Problem: at which share of Ni replaced by Pt does the bulk modulus of Al6Co2Ni3Cu (Pmm2) reach 165.8 GPa, to within 0.5 GPa? We answer this with PET-OMat-S calculations in UPET. Keep in mind that calculations are available only at 0, 33.3, 66.7 and 100 %, so the answer has to be one of these settings.

We start at 66.7 % and obtain 160.8 GPa. The result falls short of the target. A second point is needed to see the trend, and at 100 % we find 165.6 GPa. That is within the tolerance, which ends the search after two runs.